The band gap of NbTl6AsSe8 (P-43m) should come to 0.67 eV, within 0.02 eV. Calculations in VASP with PBE show at which biaxial strain in the (001) plane this happens. Runs are possible only at -3, -2, -1 and 0 %.

Starting at 0 %, the calculation returns 0.88 eV.

The first run uses the setting at one end of the range and gives a value that is too high. Only settings on one side remain, so -1 % comes next. It gives 0.77 eV.

By a straight line through the two latest runs, the target falls at about -1.9 %. The closest setting, -2 %, yields 0.66 eV.

This meets the target of 0.67 eV within the tolerance, and the search stops.

The table below lists all runs in the order in which they were made.

```
strain (%)  band gap (eV)
0                    0.88
-1                   0.77
-2                   0.66
```